**Search over biaxial strain in the (001) plane for a target strain normal to the plane of ZrTiV2Co4Si4 (Pm)**

Runs with PET-OMat-S in UPET were carried out on ZrTiV2Co4Si4 (Pm) to find the biaxial strain in the (001) plane that gives a strain normal to the plane of 1.84 %, within 0.20 %. For this question, results can be obtained at -2, -1, +1 and +2 % only.

A first run was made at +2 %, giving -1.69 %.

It is known that a crystal that is stretched in a plane usually gets thinner across it. As the current value is too low, +1 % is chosen for the next run, and a value of -0.85 % is obtained.

Drawing a straight line through the last two results gives about -2.2 % for the target. At -2 %, the nearest setting available, 1.77 % was found.

The result lies within the tolerance of the target, and no further runs are made. In total, three runs were required.